## Searching films with (0001) faces for a target ionisation energy

Which of 8 films with (0001) faces has an ionisation energy of 5.7 eV, to within 0.2 eV? We calculate the ionisation energy one candidate at a time with PBE+D3(BJ) in Quantum ESPRESSO. Structure relaxation had been done separately, with PBEsol.

Here are the band gaps of the candidates, from calculations done before.

| candidate | crystal structure | film | band gap (eV) |
|---|---|---|---|
| Al2O3(0001) | R-3c | 10.9 Å | 4.818 |
| Bi(0001) | R-3m | 3.9 Å | 0.500 |
| In2O3(0001) | R-3c | 4.9 Å | 1.233 |
| Si3N4(0001) | P6_3/m | 7.3 Å | 1.959 |
| SiO2(0001) | P3_121 | 9.1 Å | 3.681 |
| GeO2(0001) | P3_221 | 9.5 Å | 3.369 |
| C(0001) | P6_3/mmc | 10.4 Å, H-capped | 2.426 |
| CaMg2Sb2(0001) | P-3m1 | 14.9 Å | 1.159 |

Earlier results for films with (0001) faces show that those with a larger band gap mostly have a higher ionisation energy. This guides the choice of candidates. For Al2O3(0001), the first candidate, the ionisation energy is 6.5 eV. Since the value is too high, we move to SiO2(0001), which has a smaller band gap (3.681 eV). The result is 8.4 eV. The rule of thumb fails for SiO2(0001), whose result lies further from the target. So the band gap is only part of the story, and we go on. We need a lower value, so we choose In2O3(0001) with its smaller band gap of 1.233 eV. It gives 5.6 eV. This crystal meets the target of 5.7 eV, so the search stops after three runs.